Search over the strain along [100] under uniaxial stress for a target uniaxial stress in SiGeO4 (Cmmm)

The target is a uniaxial stress of -3.087 GPa ± 0.600 GPa for SiGeO4 (Cmmm). The strain along [100] under uniaxial stress is varied and each setting is evaluated with rigid-ion Morse in LAMMPS. Calculations are available only at the following settings: -1.6, -0.8, +0.8 and +1.6 %.

The search starts at +1.6 %, giving 5.155 GPa.

The result so far is too high. Given that more stretching needs more tensile stress, -0.8 % is chosen next and yields -2.848 GPa.

With this result inside the tolerance, the search concludes after two runs.